Which of 10 crystals that contain indium has a minimum direct gap of 1.478 eV, to within 0.200 eV? We calculate the minimum direct gap for one candidate at a time, using HSE06 in the unnamed plane-wave code. From earlier calculations we already know the volume per atom of each candidate:

| candidate | volume per atom (Å³) |
|---|---|
| LiInS2 (I-42d) | 22.8 |
| In2Ag2TeSe3 (C2) | 29.7 |
| Ba2GaIn3O8 (P3) | 18.5 |
| InAgO2 (R-3m) | 14.8 |
| InCdAgSe3 (Cm) | 28.6 |
| ZnInAsTe (R3m) | 28.8 |
| NbInO4 (P2/c) | 12.0 |
| InAsF6 (R-3) | 16.9 |
| MgGaInS4 (R3m) | 21.5 |
| ScGa2InO6 (Imm2) | 11.3 |

Earlier results for crystals that contain indium show that those with a larger volume per atom mostly have a smaller minimum direct gap. We use this to guide our choice. Our first calculation is for NbInO4, and it gives 5.025 eV. We are above the target, so we go to InCdAgSe3, whose volume per atom is larger at 28.6 Å³. This gives 0.737 eV. Since the value is too low, we look for a smaller volume per atom. LiInS2 has 22.8 Å³, and its result is 3.296 eV. Here the search finishes, and it has not turned up the crystal we wanted. Based on our results and on the rule used to choose candidates, a volume per atom between 22.8 Å³ and 28.6 Å³ would be expected, but none of the candidates still untried has one. Of everything we computed, InCdAgSe3's value of 0.737 eV was the closest.